Among 10 crystals of space group Pmn2_1, we looked for one with an estimated Vickers hardness of 5.4 GPa, within 0.1 GPa. The estimated Vickers hardness was calculated with PET-OMAD-S in UPET, candidate by candidate. Earlier work had computed the mean nearest-neighbour distance for all candidates. The values follow.

\begin{tabular}{lr}
\hline
candidate & mean nearest-neighbour distance (Å) \\
\hline
Al2AsP & 2.3885 \\
GeSn2C & 2.3034 \\
Ge7Sn & 2.4809 \\
In2AsP & 2.5665 \\
AlGa2SbAs2 & 2.4835 \\
Al2PN & 2.0195 \\
Ga2AsP & 2.3758 \\
Si2Ge3Sn & 2.4200 \\
SiGe7 & 2.4256 \\
In2SbAs & 2.6811 \\
\hline
\end{tabular}

We relied on a trend seen in crystals of space group Pmn2_1. Where the mean nearest-neighbour distance was larger, the estimated Vickers hardness was mostly lower. The next candidate was picked on that basis.

We started with GeSn2C. It gave 5.9 GPa. Too high. The next candidate needed a larger mean nearest-neighbour distance. Al2AsP had 2.3885 Å and gave 5.9 GPa. The result was above the target. We chose SiGe7, whose mean nearest-neighbour distance was larger at 2.4256 Å. It gave 6.6 GPa. This time the rule of thumb failed. SiGe7 was further from the target. So mean nearest-neighbour distance was not all that counted, and we continued. Since the value is too high, a larger mean nearest-neighbour distance is needed. In2AsP, with 2.5665 Å, gives 4.1 GPa. The linear estimate gave a mean nearest-neighbour distance of about 2.4932 Å. AlGa2SbAs2, at 2.4835 Å, was the nearest candidate left. Its result was 5.3 GPa. The crystal matched the target. We stopped here.